Which of 14 crystals of space group I4mm has a density of 6.3 g/cm³, give or take 0.2 g/cm³? To answer this, we calculate the density of one candidate after another, using PBE in VASP 6.6.1.

The mean atomic mass of every candidate is known in advance and is given in the following table.

| candidate | mean atomic mass (u) |
|---|---|
| Sc4Al2GaN7 | 29 |
| TaVO5 | 45 |
| La3LuCl4O4 | 66 |
| Zr2NbCN2 | 53 |
| Ba4ZrHf2TiO12 | 62 |
| AlRhRu | 77 |
| BaSrTi2O6 | 42 |
| EuFe2AsP | 74 |
| LaYGeO4 | 52 |
| TaSbO5 | 55 |
| ZrNbWN3 | 68 |
| SrZr2PbO6 | 57 |
| SrCaIrO4 | 55 |
| LaCo2SiGe | 71 |

Among crystals of space group I4mm, earlier results show that the density is mostly higher when the mean atomic mass is higher, which gives us a sensible order in which to test the candidates.

Our first choice is TaVO5. Its density is 4.3 g/cm³. Too low. A crystal with a higher mean atomic mass should bring us closer, so we try Ba4ZrHf2TiO12 with 62 u, which gives 7.1 g/cm³. A straight line through the last two results puts the target at a mean atomic mass of about 57 u. Nearest remaining: SrZr2PbO6 (57 u), which gives 6.4 g/cm³. The search among the crystals is complete, since this one meets the target of 6.3 g/cm³.